Among 16 crystals of space group C2/c, we search for one with a minimum direct gap of 0.65 eV within 0.10 eV, calculating each candidate separately with PBEsol in VASP. The calculations used crystal structures that had been relaxed beforehand with PBE.

For every candidate, the mean atomic mass is known beforehand, as shown below.

| candidate | mean atomic mass (u) |
|---|---|
| Al2SiO5 | 20.26 |
| Nb2O5 | 37.97 |
| Zn3P2O8 | 29.70 |
| Si2Ge | 42.93 |
| NaLiC2 | 13.49 |
| ScTaO4 | 48.32 |
| Si2SnO6 | 30.10 |
| V2O5 | 25.98 |
| Li2SnO3 | 30.10 |
| MgGeO3 | 28.99 |
| GaAuS3 | 72.57 |
| Zn3Sb2O8 | 43.67 |
| Zn3As2O8 | 36.46 |
| InAuS3 | 81.59 |
| NaBiO2 | 65.99 |
| Ta2O5 | 63.13 |

Earlier results for crystals of space group C2/c show that those with a higher mean atomic mass mostly have a smaller minimum direct gap. This was used to guide the choice of the next candidate.

The first candidate is Ta2O5, and its minimum direct gap comes out as 3.17 eV.

This is too high, so a crystal with a higher mean atomic mass is next: InAuS3, whose mean atomic mass is 81.59 u. It gives 0.61 eV.

The result matches the target of 0.65 eV within the tolerance, so this crystal is the one sought.